Which of 10 crystals of space group P-3m1 has an effective hole mass of 2.017 mₑ, within 0.070 mₑ? The effective hole mass is calculated for one candidate at a time with r2SCAN in GPAW. Earlier calculations provide the minimum direct gap for every candidate, as shown below.

| candidate | minimum direct gap (eV) |
|---|---|
| BeAl2C2 | 3.43 |
| CaAl2C2 | 2.25 |
| YBiO3 | 2.74 |
| LaLuAl2O6 | 4.39 |
| LaLuSc2O6 | 3.55 |
| CaZn2P2 | 1.45 |
| CaCd2As2 | 0.75 |
| CaBe2P2 | 1.76 |
| KAgCl2 | 3.26 |
| MgAl2C2 | 3.44 |

Among crystals of space group P-3m1, a larger minimum direct gap has mostly gone with a larger effective hole mass in earlier results. The choice of candidates follows this rule.

1. Starting with BeAl2C2, the result is 0.494 mₑ.
2. Too low, so the search turns to a larger minimum direct gap, choosing LaLuAl2O6 (4.39 eV), which gives 2.013 mₑ.

This crystal is therefore the one sought, and the search ends.